**A search among crystals of space group Imm2 for a given mean nearest-neighbour distance**

The search looks among 14 crystals of space group Imm2 for one with a mean nearest-neighbour distance of 2.009 Å ± 0.030 Å. Candidates are calculated one by one with PBE in the unnamed code.

Already available is the mean atomic mass of every candidate, as shown below.

| candidate | mean atomic mass (u) |
|---|---|
| SiSnC2 | 42.7 |
| Hg5TeSe3S | 140.0 |
| Fe2CoNi | 57.3 |
| Si4Ge4PbC | 62.2 |
| GaIn2P3 | 65.4 |
| PtSi2SnC2 | 65.7 |
| TaVN2 | 65.0 |
| Zr3Sn3N8 | 53.0 |
| CdHg4TeSe4 | 135.8 |
| Ti3MoCN | 44.3 |
| SrRu2PbO6 | 59.3 |
| Sc2GeTe2S2 | 68.8 |
| Al2GaAsN2 | 37.8 |
| NbVN2 | 43.0 |

Among crystals of space group Imm2, a higher mean atomic mass has mostly gone with a larger mean nearest-neighbour distance in earlier results, and the search uses this as a guide. The first candidate is SrRu2PbO6, with a mean nearest-neighbour distance of 2.110 Å. Too high. Next is Ti3MoCN, whose mean atomic mass is lower at 44.3 u. Result: 2.052 Å. To bring the value down, Al2GaAsN2 is chosen for its lower mean atomic mass of 37.8 u. It yields 2.024 Å. With this result the crystal in question is found, after three runs.